**Finding the share of W replaced by Mo that gives YTaW4 (F-43m) the wanted density of states near the Fermi level**

At which share of W replaced by Mo does YTaW4 (F-43m) have a density of states near the Fermi level of 0.549 states/eV per atom? We accept a deviation of 0.007 states/eV per atom. The calculations use r2SCAN in VASP. The crystal structures were relaxed beforehand with another method, PBEsol. Only the settings 0, 25, 50, 75 and 100 % can be used for the runs.

At 50 %, the first run gives 0.481 states/eV per atom.
The value is too low. We do not yet know the direction. A second run at 100 % gives 0.550 states/eV per atom.
That meets the target of 0.549 states/eV per atom. No more runs are needed.